For Hf4Te3Se4S (single layer), the share of Hf replaced by Zr is sought at which the lattice parameter a equals 7.534 Å, with a tolerance of 0.002 Å. The values are obtained from calculations with PBEsol in VASP. For this purpose, computations are limited to the values 0, 25, 50, 75 and 100 %.

The starting point is 0 %, which gives 7.502 Å.

The search began at the edge of the range of settings, where the computed value proved too low. All remaining candidates lie on a single side, and among them 50 % is examined next, with a result of 7.521 Å.

According to a linear estimate from the last two runs, the target lies at about 84 %. The calculation is carried out at 75 %, the nearest available setting, and produces 7.535 Å.

The result is therefore close enough to the target of 7.534 Å, and the search ends after three runs.